To determine at which pressure the minimum direct gap of Lu2Ge2O5 (P-3m1) comes to 1.00 eV (within 0.01 eV), we performed a series of r2SCAN calculations with the unnamed code. Runs can be carried out only at 0, 1.5, 3, 4.5 and 6 GPa, with no intermediate settings.

The search starts at 1.5 GPa with a result of 1.05 eV. Being too high, this value called for a second run to establish the direction, and at 3 GPa we find 1.00 eV. The value is within the tolerance, which ends the search.